Using PET-MAD-S 1.6 in UPET 0.3.1, we look for the biaxial strain in the (010) plane at which LaGaO3 (Imma) has a mean nearest-neighbour distance of 2.0653 Å, give or take 0.0008 Å. Calculations are only available at the following settings: -0.75, 0, +0.75 and +1.5 %.

Our first run is at 0 % and gives 2.0599 Å. With the value too low at this point, the physics helps: stretching a crystal usually moves its atoms apart. Following that, the next setting is +0.75 %, which gave 2.0651 Å. This is close enough to the target of 2.0653 Å, and the search ends after two runs.